For CaGaSiH (P3m1), the biaxial strain in the (0001) plane is to be found at which the in-plane stress comes to 1.951 GPa, with a tolerance of 0.500 GPa. The runs are done with MACE-MPA-0 in MACE 0.3.16. The runs are restricted to -3, -1.5, +1.5 and +3 %.

The search is started at -3 %, where -5.061 GPa results. It is known that more stretching needs more tensile stress. With the current value too low, the search was therefore moved to -1.5 %, which gave -2.437 GPa. Linear estimation from the last two runs points to about +1.0 %, so +1.5 % is used as the nearest setting. This yields 2.145 GPa. The target of 1.951 GPa is reached within the tolerance. No further settings were tried.

The runs are summarised below in the order in which they were made.

| strain (%) | in-plane stress (GPa) |
|---|---|
| -3 | -5.061 |
| -1.5 | -2.437 |
| 1.5 | 2.145 |